### The density of GaNi5P (P4/mmm) as a function of biaxial strain in the (100) plane

This section locates, by r2SCAN calculations in the unnamed code, the biaxial strain in the (100) plane for which the density of GaNi5P (P4/mmm) equals 8.25 g/cm³ within 0.01 g/cm³. Calculations are available only at -1.6, -0.8, 0, +0.8 and +1.6 %.

The first run, at 0 %, gives 8.31 g/cm³.

The value so far is too high. Since stretching a crystal usually lowers its density, the next run used +1.6 %, which gave 8.18 g/cm³.

A straight line through the two most recent points meets the target near +0.74 %. The run at +0.8 %, the nearest possible setting, yields 8.24 g/cm³.

This result lies within the tolerance, which ends the search after three runs.